**Which of the crystals of three elements has the maximum zone-centre phonon frequency without LO shift I want?**

Here the task is to find, among 12 crystals of three elements, a crystal whose maximum zone-centre phonon frequency without LO shift is 147.7 cm⁻¹, with a tolerance of 20.0 cm⁻¹. Each candidate is calculated separately with SevenNet-l3i5, running SevenNet.

Here is the volume per atom of each candidate, as found in earlier calculations.

| candidate | volume per atom (Å³) |
|---|---|
| Zr3Si3N8 (R3) | 11.9 |
| Co4NiRu3 (Amm2) | 11.9 |
| Ta2NbRu3 (P4/mmm) | 16.1 |
| CuScO2 (R3m) | 13.0 |
| Y6ZnAg (P-6m2) | 27.4 |
| Ni2Cu2Ru (C2/m) | 11.7 |
| ScAlAs2 (P4/mmm) | 19.9 |
| Sc2Sn2O7 (Fd-3m) | 12.1 |
| CoNiCu4 (R-3m) | 13.5 |
| LiTlRu2 (I4/mmm) | 15.7 |
| Cu5PdSn2 (Pmm2) | 14.8 |
| ZrSeO (P2_13) | 17.1 |

Within crystals of three elements, earlier results point to a trend: the volume per atom and the maximum zone-centre phonon frequency without LO shift mostly move in opposite directions. I choose the next candidate with this in mind. For Sc2Sn2O7, the first candidate, I find 738.6 cm⁻¹. Since the value lies above the target, I choose a crystal with a larger volume per atom. This is ScAlAs2 (19.9 Å³), which gives 240.6 cm⁻¹. That is too high, so I turn to a crystal with a larger volume per atom: Y6ZnAg, at 27.4 Å³. It gives 150.3 cm⁻¹. The result lies within the tolerance of the target, which makes this the crystal I wanted.